The aim of this search is the strain along [111] under uniaxial stress that brings the magnetocrystalline anisotropy per volume of AlFe3 (Fm-3m) to -0.181 MJ/m³ within 0.020 MJ/m³. All runs use PBEsol in the unnamed plane-wave code. My runs are restricted to -3.6, -2.4, -1.2 and 0 %.

My first calculation was at 0 %. The result is 0.000 MJ/m³. Since the first value, taken at one end of the available settings, was too high, the remaining candidates all lie on a single side. Next comes -2.4 %, and it gives -0.349 MJ/m³.

Drawing a straight line through the last two results, I estimate the target at roughly -1.2 %. I ran the closest available setting, -1.2 %, and got -0.189 MJ/m³. Since this is within the tolerance, no further runs were needed.